Screening crystals that contain nitrogen for a target density

Using vdW-DF-cx in VASP, we look for a crystal with a density of 15.998 g/cm³, within 0.300 g/cm³, among 9 crystals that contain nitrogen. The candidates are calculated one by one.

For every candidate, the mean atomic mass is known in advance. Here are the values:

```
candidate  structure  mean atomic mass (u)
WN         NiAs type                 98.92
Zr2Ti2CN3       R-3m                 41.53
InAuN2          R-3m                 84.95
TaWN2           P3m1                 98.20
WMoN2           P3m1                 76.95
Sc2AlN3       I4/mmm                 26.49
In2PN          P-3m1                 68.66
ZnGeN2         P-6m2                 41.51
Y2Sc2InN5       C2/m                 45.26
```

Earlier results for crystals that contain nitrogen show that those with a higher mean atomic mass mostly have a higher density. We use this to guide the choice.

Our first run is for In2PN, which gives 6.838 g/cm³. Since we are below the target, we move to a higher mean atomic mass and try WN, with a mean atomic mass of 98.92 u. This gives 16.203 g/cm³. That meets the target of 15.998 g/cm³ within the tolerance, so this is the crystal we wanted.